### Which of the crystals of space group P-6m2 has the density we want

Which of 11 crystals of space group P-6m2 has a density of 7.924 g/cm³, within 0.200 g/cm³? To find out, we run rev-vdW-DF2 calculations in VASP, one candidate per run. For every candidate, we already know the mean atomic mass, listed here:

\begin{tabular}{lr}
\hline
candidate & mean atomic mass (u) \\
\hline
Cu2NCl & 44.14 \\
TaCrAs2Cl2 & 75.61 \\
Mo3SnSe8 & 86.53 \\
WSbF & 108.20 \\
SnC & 65.36 \\
NbCrAs2Cl2 & 60.94 \\
GaN & 41.87 \\
InBPN & 42.65 \\
VReTe2S2 & 92.75 \\
VCrAs2Cl2 & 53.95 \\
WAsI & 128.55 \\
\hline
\end{tabular}

Earlier results for crystals of space group P-6m2 show that those with a higher mean atomic mass mostly have a higher density, so we use that to choose. Our first calculation is for Cu2NCl, which comes to 4.632 g/cm³. The result lies below the target. The next candidate therefore has a higher mean atomic mass, namely VReTe2S2 at 92.75 u, and gives 7.224 g/cm³. A linear estimate from the last two results suggests a mean atomic mass of roughly 105.88 u. The nearest remaining candidate is WSbF, with 108.20 u, and it gives 9.982 g/cm³. So this is where the search ends up after three runs. From the results so far and the rule we used to steer it, the crystal we want should have a mean atomic mass between 92.75 u and 108.20 u, with 7.924 g/cm³ as the goal. None of the candidates we haven't tried yet falls inside that range. The closest result was for VReTe2S2, at 7.224 g/cm³.